### A crystal with a specified band gap from among crystals that contain antimony

We sought which of 12 crystals that contain antimony has a band gap of 0.369 eV, within 0.040 eV, calculating the band gap one candidate at a time with PW91 in GPAW. Prior to these calculations, all structures were relaxed with PBEsol. The previously known mean atomic masses of the candidates are collected in the following table.

| candidate | structure | mean atomic mass (u) |
|---|---|---|
| AlGa3Sb4 | Cm | 90.4 |
| AlIn2Sb2P | Cm | 88.5 |
| Al4Ga2Sb3As2P | Pm | 66.1 |
| GaIn4Sb3P2 | Cm | 95.6 |
| Li2NbSbO6 | R3 | 32.5 |
| AlSb | wurtzite | 74.4 |
| GaInSb2 | R3m | 107.0 |
| Al8SbAs3P4 | R3m | 42.9 |
| BaNa4SrCd2Sb4 | Pm | 85.7 |
| Ga4SbAsP2 | Pmm2 | 67.2 |
| InSb | CsCl type | 118.3 |
| In2BiSb | P2_1/m | 140.1 |

Earlier results for crystals that contain antimony show that those with a higher mean atomic mass mostly have a smaller band gap. This guides the choice among the candidates.

A first calculation for Al8SbAs3P4 gives 0.850 eV. As the result is too high, Al4Ga2Sb3As2P was taken next because of its higher mean atomic mass, 66.1 u, and it gives 0.378 eV. This matches the target of 0.369 eV within the tolerance, so this crystal is the one in question.